Finding the biaxial strain in the (0001) plane that gives GaAlN2 (P3m1) a chosen volume per atom

We look for the biaxial strain in the (0001) plane at which the volume per atom of GaAlN2 (P3m1) reaches 11.11 Å³ within 0.01 Å³, and answer this with PBE calculations in VASP. The available settings are -1.5, -1, -0.5 and 0 %, and no others.

Our first run uses 0 % and returns 11.20 Å³.

The value so far is too high. Since stretching a crystal usually gives it more volume, the next run moves to −0.5 %, which gives 11.11 Å³.

The value falls within the tolerance, and the search concludes here.